The question here is at which pressure the Fermi velocity of ScAl3 (Cu3Au type) reaches 7.82 ×10⁵ m/s, within 0.03 ×10⁵ m/s. I answer it with calculations using PBEsol in the unnamed code. The calculations can be set up at 0, 2.5, 5 and 10 GPa, and at no other settings.

First run: at 0 GPa, the value is 7.36 ×10⁵ m/s. The value from the first run, taken at an end of the range, was too low. The settings left to try all lie on the same side of it. Of these, 5 GPa is next, with a result of 7.83 ×10⁵ m/s.

That is close enough to the target of 7.82 ×10⁵ m/s, and the search stops after two runs. An interpolation between runs gives about 4.89 GPa for exactly 7.82 ×10⁵ m/s.